At what pressure does the minimum direct gap of CuInS2 (I-42d) come to 0.450 eV, within 0.010 eV? Calculations with r2SCAN in VASP answer this. The available settings are limited to 0, 1.5, 3, 4.5 and 6 GPa.

The first calculation is done at 0 GPa. It comes out at 0.379 eV. The first run already used a setting at one end of the range, and its result came out too low. That leaves only the settings on one side, so the next run uses 3 GPa, which gives 0.507 eV. Drawing a straight line through the last two results, we expect the target near 1.7 GPa. We take the closest available setting, 1.5 GPa, and get 0.444 eV. This is close enough to the target, and no further runs are needed.

For reference, here are all of these runs again, in the order they were carried out.

```
pressure (GPa)  minimum direct gap (eV)
0                                 0.379
3                                 0.507
1.5                               0.444
```